In this section, the biaxial strain in the (0001) plane was sought at which the volume per atom of Al3As2P (P3m1) reached 21.812 Å³ to within 0.020 Å³. The runs were made with GFN1-xTB in tblite. No settings other than 0, +0.5, +1 and +1.5 % could be used for the runs.

Starting at +1.5 %, the calculation gave 21.962 Å³. Because stretching a crystal usually gives it more volume, and the value up to this point was too high, +0.5 % was taken as the next setting. It yielded 21.666 Å³. A straight line through the two most recent runs met the target at roughly +0.99 %. Since +1 % was the nearest available setting, it was taken next. It gave 21.815 Å³. This lay within the tolerance of the target, and the search ended there after three runs.